Calculations with VASP at the LDA level were carried out candidate by candidate to find which of 12 single layers has a minimum direct gap of 2.1 eV within 0.1 eV. The following table collects the mean nearest-neighbour distances of the candidates, which are known from earlier calculations.

```
candidate	mean nearest-neighbour distance (Å)
MoSe2	2.505
Al3TeSeS	2.406
AsTeCl	2.694
CuI	2.541
HfO2	2.072
GaP	2.222
SnO	2.206
ZrHfAs2I2	2.763
MoAsF	2.279
PbTe	2.979
CaSnI2F2	2.647
InGeBiSe4	2.718
```

Since earlier results for single layers show that a larger mean nearest-neighbour distance mostly goes with a smaller minimum direct gap, the candidates are chosen with this in mind. The first candidate is CaSnI2F2, with a calculated minimum direct gap of 2.4 eV. The value lies above the target, and the next candidate, InGeBiSe4, has a larger mean nearest-neighbour distance of 2.718 Å. It yields 0.7 eV. A linear estimate from the last two results places the target near a mean nearest-neighbour distance of 2.660 Å. The closest remaining candidate is AsTeCl, with 2.694 Å. It gives 2.1 eV. With this result, the search has found the crystal it was looking for, after three runs.